At what pressure does the density of NbN (NiAs type) reach 8.432 g/cm³ within 0.010 g/cm³? Runs with r2SCAN in the unnamed code settle this. Calculations are available only at 0, 4, 8 and 12 GPa, so the answer must be chosen from these settings.

In the first run, at 0 GPa, the value obtained is 8.331 g/cm³.

It is known that pressure raises the density. The present value is too low, so the search moves to 8 GPa and obtains 8.524 g/cm³.

From a linear estimate based on the last two runs, the target should lie near 4.2 GPa. The run at 4 GPa, the nearest available setting, gives 8.429 g/cm³.

The result is within the tolerance, which ends the search after three runs.